## Locating a target formation energy among crystals that contain scandium

Using HSE06 in the unnamed code, candidates from 11 crystals that contain scandium are calculated one after another to find a formation energy of -1.6927 eV/atom, within 0.0800 eV/atom.

Earlier calculations give the volume per atom of each candidate, as listed below.

| candidate | structure | volume per atom (Å³) |
|---|---|---|
| ScHfSb | P4/nmm | 22.841 |
| Sc2GeSnO7 | Cm | 13.352 |
| ScHfN2 | R-3m | 11.406 |
| Mg2Sc6C | Fm-3m | 21.898 |
| ScWO4 | Cmmm | 11.496 |
| GdYSc2O6 | Pmn2_1 | 12.347 |
| ScTaPb2O6 | P2_1/c | 13.306 |
| Sc2TeS2 | Immm | 25.098 |
| Y3Sc2GaN6 | C2/m | 12.704 |
| Y3Sc2InN6 | C2/m | 13.180 |
| Sc3CuO | Pm-3m | 16.321 |

Among crystals that contain scandium, a larger volume per atom has mostly gone with a higher formation energy in earlier results. The choice of candidates follows this trend. The search opens with Mg2Sc6C, which gives -0.2661 eV/atom. With the result too high, Sc2GeSnO7 is chosen for its smaller volume per atom of 13.352 Å³. It yields -2.5806 eV/atom. Drawing a straight line through the two latest results gives a volume per atom of about 16.630 Å³. Among the remaining crystals, Sc3CuO (16.321 Å³) is nearest, with a result of -1.3168 eV/atom. After three runs, the screen ends without a match. Going by the results so far and the rule that guided the search, the wanted crystal should have a volume per atom between 13.352 Å³ and 16.321 Å³, yet none of the untried candidates falls in that range. The closest result was that of Sc3CuO, with -1.3168 eV/atom.